## WMoO6 (P4mm): setting the volume per atom through the choice of biaxial strain in the (001) plane

The aim was a volume per atom of 13.689 Å³ for WMoO6 (P4mm), to within 0.010 Å³, by adjusting the biaxial strain in the (001) plane. The calculations used PBEsol in GPAW. Please keep in mind that only -2.4, -1.6, -0.8 and 0 % can be computed. Intermediate settings are not accessible.

At 0 %, the calculation gives 13.913 Å³. Because stretching a crystal usually gives it more volume, and the current value is too high, the appropriate next step is -0.8 %. The run there gives 13.810 Å³. A straight line through the last two runs reaches the target at about -1.74 %. The nearest available setting is -1.6 %, which gave 13.729 Å³. Going further in the same direction, at -2.4 %, the result was 13.685 Å³. This lies within the tolerance, so the search ends here. If one interpolates between the runs, a value of exactly 13.689 Å³ corresponds to about -2.327 %.